Lattice parameter a of LaP (rock salt) and the share of P replaced by As required for a given value

At what share of P replaced by As does the lattice parameter a of LaP (rock salt) reach 6.0743 Å, within 0.0070 Å? Calculations with PET-OMAD-S in UPET are used to answer this. Only the settings 0, 25, 50, 75 and 100 % may be used for the runs.

The first calculation, at 75 %, yields 6.1093 Å.

The result lies above the target. To learn which way to go, a second calculation is made at 50 %, giving 6.0779 Å. That result lies within the tolerance, and the search is complete.